Which shear strain between [001] and [110] gives Li2O (antifluorite) a minimum direct gap of 5.273 eV, to within 0.008 eV? Runs with PBEsol in Quantum ESPRESSO 7.5 settle the question. Only the settings 0, +2.25, +4.5 and +6.75 % are available for runs.

A first calculation at 0 % gives 5.357 eV. The first value is too high, and the setting behind it already lies at the edge of the range. The remaining candidates all lie on one side, and +4.5 % comes next. It yields 5.269 eV. This lies within the tolerance, so the search stops.